The search covers 14 crystals that contain molybdenum, looking for a formation energy of 0.2416 eV/atom within 0.0200 eV/atom, and each candidate is calculated individually with r2SCAN in the unnamed plane-wave code. The candidates and their mean nearest-neighbour distances, as obtained in earlier calculations, are as follows:

```
candidate	structure	mean nearest-neighbour distance (Å)
Ta5Mo	Cmmm	2.800
Pt2WMo5	P-4m2	2.564
W3Mo	R-3m	2.736
Ta2Mo2CN	I-4m2	2.109
AlWMo2	P4_2/mmc	2.546
Au7Mo	Im-3m	2.849
Ta5CoMo4	P4/mmm	2.750
Nb2Mo3	I4/mmm	2.749
TaMoO4	Cmmm	2.000
Mo2GeC	P-6m2	2.310
HfVMo2	P2/m	2.671
Ti2Mo2SiGe	P4mm	2.577
TaWMo4	Cmme	2.721
TiMoSi4	C2/m	2.614
```

Earlier results for crystals that contain molybdenum show that those with a larger mean nearest-neighbour distance mostly have a higher formation energy, which helps guide the choice of the next candidate.

The first candidate is Ta5CoMo4, and its formation energy comes out at -0.1528 eV/atom.

That is too low, so the next candidate should have a mean nearest-neighbour distance that is larger: Au7Mo, with 2.849 Å. It gives 0.2422 eV/atom.

This crystal fits the requirement, so no further candidates need to be checked.